# Matching a wanted mean nearest-neighbour distance within a set of crystals that contain tungsten

Which of 11 crystals that contain tungsten has a mean nearest-neighbour distance of 2.571 Å, within 0.007 Å? The mean nearest-neighbour distance is calculated for one candidate at a time, with PBE+D3(BJ) in the unnamed plane-wave code. The mean atomic mass is known for all candidates. It is listed below.

```
candidate    structure  mean atomic mass (u)
WO2           P6_3/mmc                  71.9
WMoSe4           P-6m2                  99.3
TaWTeS3           P3m1                  98.1
Hf2WMoSe3S5         Pm                  86.2
W2Mo2TeSe7        P3m1                 103.3
NbWTe2S2            Pm                  99.3
W2TeSe3          P-3m1                 122.0
TaW3Se4S4         P3m1                  98.0
VW2Se2S4            Cm                  78.3
W4Te3Se5            Cm                 126.1
WMoTe4          P2_1/m                 131.7
```

For crystals that contain tungsten, earlier results link the mean atomic mass and the mean nearest-neighbour distance. A higher mean atomic mass mostly means a larger mean nearest-neighbour distance. The choice of candidates follows this rule.

The search begins with VW2Se2S4. Its mean nearest-neighbour distance is 2.399 Å. Since the value is too low, we move to a higher mean atomic mass. The candidate is TaW3Se4S4 (98.0 u), which gives 2.475 Å. By a linear estimate, the target needs a mean atomic mass of about 122.9 u. Among the remaining crystals, W2TeSe3 is closest at 122.0 u. Its result is 2.569 Å. This crystal is the one we looked for. The search ends here.